For TiAl2CoNi2 (Amm2) we search for the strain along [010] under uniaxial stress that gives a mean nearest-neighbour distance of 2.4212 Å within 0.0001 Å. Each run is an r2SCAN calculation in VASP 6.6.1. The setup allows runs at -1.6, -0.8, 0, +0.8 and +1.6 % and at nothing in between.

The first run, at 0 %, gives 2.4188 Å.

The current result is too low. It helps to recall that stretching a crystal usually moves its atoms apart. Following that, we moved to +0.8 %, with a result of 2.4212 Å. That is close enough to 2.4212 Å to count, so the search ends after two runs.